Target maximum zone-centre phonon frequency without LO shift: a search among crystals of space group P-3m1

Which of these 10 crystals of space group P-3m1 has a maximum zone-centre phonon frequency without LO shift of 306.03 cm⁻¹, to within 20.00 cm⁻¹? We find out by calculating candidates one after another with MACE-MPA-0 in MACE 0.3.16. We already have the mean nearest-neighbour distance of every candidate from earlier calculations. The table sums it up.

| candidate | mean nearest-neighbour distance (Å) |
|---|---|
| CrW2MoN4 | 2.138 |
| YScTi2O6 | 2.039 |
| Li2ScInO4 | 1.896 |
| AlGaAg2O4 | 2.023 |
| Fe3Ir6Si2Ge | 2.503 |
| Th2ZrO6 | 2.311 |
| CrAuTe2 | 2.853 |
| MgZn2Se3 | 2.690 |
| CrAuSe2 | 2.679 |
| CrAuS2 | 2.520 |

The choice is guided by earlier results for crystals of space group P-3m1, where a larger mean nearest-neighbour distance usually came with a lower maximum zone-centre phonon frequency without LO shift. First up is Th2ZrO6, with a maximum zone-centre phonon frequency without LO shift of 591.99 cm⁻¹. Above target, so on to MgZn2Se3, where the mean nearest-neighbour distance is larger (2.690 Å). It gives 263.25 cm⁻¹. A linear estimate from the last two points lands at about 2.641 Å for mean nearest-neighbour distance. The closest remaining candidate is CrAuSe2 (2.679 Å), which gives 180.52 cm⁻¹. The result for CrAuSe2 moved away from the target, against the rule of thumb, so mean nearest-neighbour distance is clearly not the whole story. We carry on. We fell short, so the next pick has a smaller mean nearest-neighbour distance. That is Fe3Ir6Si2Ge, with 2.503 Å, giving 318.49 cm⁻¹. The search ends here after four runs: Fe3Ir6Si2Ge gives 318.49 cm⁻¹, within tolerance of the target of 306.03 cm⁻¹.